At which strain along [100] under uniaxial stress does the volume per atom of Sn4PbSe5 (I4/mmm) reach 28.881 Å³, to within 0.030 Å³? Calculations with PBE in CP2K 2026.2 answer the question. The available runs cover -2.4, -1.2, 0, +1.2 and +2.4 % and nothing in between.

At 0 %, the first calculation yields 28.642 Å³. The value so far is too low. Since stretching a crystal usually gives it more volume, the next setting to try is +2.4 %, which gives 28.895 Å³. That meets the target: at +2.4 %, the value is 28.895 Å³, after two runs in all. To hit 28.881 Å³ exactly, interpolation between the runs suggests a setting of about +2.27 %.